We calculate the minimum direct gap of 10 films with (010) faces one by one with PBE in VASP 6.6.1 until one lands within 0.100 eV of 1.289 eV.

Earlier calculations give the mean nearest-neighbour distance of each candidate, as listed below.

<table>
<tr><th>candidate</th><th>crystal structure</th><th>film</th><th>mean nearest-neighbour distance (Å)</th></tr>
<tr><td>YScN2(010)</td><td>C2/m</td><td>6.7 Å</td><td>2.131</td></tr>
<tr><td>Sc3InN4(010)</td><td>P2_1/m</td><td>4.9 Å</td><td>2.104</td></tr>
<tr><td>YScInN3(010)</td><td>–</td><td>7 Å, Y at the surface</td><td>2.297</td></tr>
<tr><td>TeO2(010)</td><td>P2_12_12_1</td><td>10.2 Å</td><td>1.887</td></tr>
<tr><td>AlGaIn2Sb4(010)</td><td>Cm</td><td>4.5 Å</td><td>2.702</td></tr>
<tr><td>ZrHfTi2O8(010)</td><td>Imm2</td><td>10.1 Å</td><td>1.923</td></tr>
<tr><td>YSc4N5(010)</td><td>Immm</td><td>6.9 Å</td><td>2.236</td></tr>
<tr><td>AlGa2N3(010)</td><td>Imm2</td><td>14.3 Å</td><td>1.907</td></tr>
<tr><td>Sb4Te5Se(010)</td><td>Cm</td><td>8.5 Å</td><td>2.769</td></tr>
<tr><td>ZrHfO4(010)</td><td>Pc</td><td>5.3 Å</td><td>2.005</td></tr>
</table>

For films with (010) faces, earlier results link a larger mean nearest-neighbour distance to a smaller minimum direct gap in most cases, and the search follows this trend.

We start with TeO2(010), which gives 2.985 eV. To bring the value down, we pick a crystal with a larger mean nearest-neighbour distance, YScInN3(010) at 2.297 Å. It gives 1.374 eV. YScInN3(010) returns 1.374 eV and meets the target, which closes the search after two runs.